For Ge (P6_3/mmc), the thickness of a hydrogen-capped film with (11-20) faces is sought at which the electron affinity equals 2.7 eV within 0.1 eV. The search uses PBEsol as implemented in GPAW 26.7.0. The available runs are restricted to 4, 6, 8 and 10 Å.

A first calculation at 10 Å returns 3.4 eV. Next is 6 Å, which gives 3.1 eV. It was chosen because the first run, at an extreme of the range, gave a value above the target, so only one side of the range was left to search.

The step helped but fell short, and so 4 Å, beyond it, is tried next. It gives 2.7 eV. The result is within tolerance, which concludes the search.